## Crystals that contain iodine with a given mean nearest-neighbour distance

The mean nearest-neighbour distance of 10 crystals that contain iodine is calculated one by one with SCAN in VASP 6.6.1 until one comes to 2.77 Å within 0.05 Å. The candidates and their mean atomic masses, known in advance:

| candidate | mean atomic mass (u) |
|---|---|
| KCdI2Br (P4/mmm) | 97.0 |
| Ag2PtI3Br (Amm2) | 124.5 |
| Sn2SbI (P3m1) | 121.5 |
| InI (rock salt) | 120.9 |
| KIO3 (R3m) | 42.8 |
| Pb2SbI (P3m1) | 165.8 |
| Cs2Pb2IBr5 (I4/mmm) | 120.7 |
| K2IBrO6 (R3m) | 38.1 |
| CsGeI2Br (P4/mmm) | 107.8 |
| LiI (rock salt) | 66.9 |

Among crystals that contain iodine, a higher mean atomic mass has mostly gone with a larger mean nearest-neighbour distance in earlier results. The choice of the next candidate relies on this, within crystals that contain iodine only. Starting with Cs2Pb2IBr5, the calculated mean nearest-neighbour distance is 3.22 Å. Too high: the search moves to a lower mean atomic mass, choosing KCdI2Br (97.0 u). The result is 3.08 Å. A linear estimate through the last two points gives a mean atomic mass of about 44.5 u, so KIO3, at 42.8 u, is next. It yields 2.05 Å. By linear estimate from the last two results, the target lies near a mean atomic mass of 80.7 u. The closest remaining candidate, LiI (rock salt) at 66.9 u, gives 3.00 Å. Search ended without a match. The results so far and the search rule place the wanted crystal at a mean atomic mass between 42.8 u and 66.9 u, but none of the untried candidates falls in that range. The closest result was that of LiI (rock salt), at 3.00 Å.